**CdHg4S5 (R3m): setting the volume per atom by biaxial strain in the (0001) plane**

Our goal here: a volume per atom of 24.85 Å³ for CdHg4S5 (R3m), within 0.04 Å³, by choosing the right biaxial strain in the (0001) plane. All runs are done with Stillinger-Weber in LAMMPS. Calculations are limited to this set: -2.4, -1.6, -0.8 and 0 %.

We start at 0 % and get 25.07 Å³. The result so far is too high. Since stretching a crystal usually gives it more volume, the next run uses -0.8 %, which gives 24.83 Å³. That is close enough to 24.85 Å³, and the search ends after two runs.